We want the density of CaHgSO (P6_3mc) to be 6.123 g/cm³, within 0.010 g/cm³, and vary the biaxial strain in the (0001) plane to get there. The calculations use PBEsol in the unnamed code. The calculations are limited to -1.6, -0.8, 0, +0.8 and +1.6 %, and no other settings are possible.

A first calculation at 0 % gives 6.178 g/cm³.

So far the result is too high. From physics we know that stretching a crystal usually lowers its density. Following that, the next run is at +0.8 %, which gives 6.128 g/cm³.

That is close enough to the target 6.123 g/cm³, and the search ends after two runs.